# Biaxial strain in the (001) plane and the mean nearest-neighbour distance of Zn8Te3Se3S2 (Pm)

This section records a search for the biaxial strain in the (001) plane at which the mean nearest-neighbour distance of Zn8Te3Se3S2 (Pm) equals 2.4293 Å to within 0.0007 Å. All runs used CHGNet 0.3.0+D3(BJ) in the chgnet package. I can only run the calculation at the following settings: -4.5, -3, -1.5 and 0 %.

The first run, at -3 %, gives 2.4198 Å. The current value is too low. From physics, stretching a crystal usually moves its atoms apart. The next setting is therefore -1.5 %, and there the value is 2.4251 Å. The linear estimate from the last two runs is about -0.3 %. I used 0 %, the nearest setting available, and it gives 2.4294 Å. The result meets the target of 2.4293 Å within the tolerance, so the search ends after three runs.